Among 9 crystals that contain strontium, a crystal is sought whose minimum direct gap is 3.115 eV, within 0.090 eV. Each candidate is calculated in turn with PBE+D3(BJ), using Quantum ESPRESSO. Earlier calculations give the volume per atom of each candidate, listed below.

```json
[
  {"candidate": "SrSe2 (I4/mmm)", "volume per atom (Å³)": 28.42},
  {"candidate": "SrLi4Se2F2 (P4/mmm)", "volume per atom (Å³)": 20.87},
  {"candidate": "SrCdAsI (Pmm2)", "volume per atom (Å³)": 41.03},
  {"candidate": "Na4SrS2F2 (P4/mmm)", "volume per atom (Å³)": 25.46},
  {"candidate": "SrPbAsBr (Pmm2)", "volume per atom (Å³)": 42.05},
  {"candidate": "SrO2 (I4/mmm)", "volume per atom (Å³)": 14.03},
  {"candidate": "Sr3BiP (P-6m2)", "volume per atom (Å³)": 41.77},
  {"candidate": "SrCl2 (fluorite)", "volume per atom (Å³)": 27.99},
  {"candidate": "Na4SrSe2F2 (P4/mmm)", "volume per atom (Å³)": 26.91}
]
```

Previous calculations on crystals that contain strontium show a tendency for the minimum direct gap to be smaller when the volume per atom is larger, and this informs the selection. First, SrPbAsBr is calculated, giving 1.096 eV. The value lies below the target. The next candidate has a smaller volume per atom: SrSe2, at 28.42 Å³, which gives 0.696 eV. With SrSe2, the value moved the wrong way, despite the guide. The volume per atom does not account for everything, and further candidates are calculated. Since the result is too low, SrO2 is chosen next for its smaller volume per atom of 14.03 Å³. The result is 3.070 eV. This crystal is the one sought, and the search ends here.